Here the search runs over 10 crystals that contain selenium: the aim is a volume per atom of 25.3 Å³, within 0.3 Å³, and each candidate is calculated on its own with PBE+D3(BJ) in CP2K 2026.2. Each candidate comes with a known mean atomic mass, listed here:

\begin{tabular}{lrr}
\hline
candidate & structure & mean atomic mass (u) \\
\hline
ZnHgSe2 & R3m & 106.0 \\
Al2SeS2 & P-3m1 & 39.4 \\
GaIn3TeSe3 & P3m1 & 97.3 \\
Na3SbSe4 & I-43m & 63.3 \\
MgPb5Te3Se3 & P3m1 & 140.0 \\
InCuGeSe4 & I-4 & 81.0 \\
BiSb3Te2Se4 & Pm & 114.5 \\
ZnCdSeS & Pmm2 & 72.2 \\
Al2TeSe & R3m & 65.1 \\
CdHgTeSe & P3m1 & 129.9 \\
\hline
\end{tabular}

Earlier results for crystals that contain selenium show that those with a higher mean atomic mass mostly have a larger volume per atom as well, which helps to guide the choice.

The search opens with ZnCdSeS, and the result is 23.9 Å³. The result falls short, pointing to a crystal with a higher mean atomic mass. We take InCuGeSe4, at 81.0 u, and obtain 25.2 Å³. That settles it: this is the crystal that meets the target of 25.3 Å³.